The volume per atom of ScBiO3 (Cc) depends on the biaxial strain in the (100) plane, and the task is to find the setting at which it equals 12.859 Å³ within 0.030 Å³. All calculations use PBEsol in VASP 6.6.1. Runs can be carried out only at -3.6, -2.4, -1.2 and 0 %, so the answer has to be found among these settings.

As a starting point, a run at 0 % yields 13.508 Å³. Stretching a crystal usually gives it more volume, as is known from physics. With the current value too high, this fixes the side on which the next setting lies, and −2.4 % was therefore run. Its result was 13.078 Å³.

By a linear estimate from the two most recent runs, the target lies at about −3.6 %. The calculation at the nearest available setting, −3.6 %, gives 12.875 Å³. The value now agrees with the target of 12.859 Å³ within the tolerance, and the search is complete after three runs.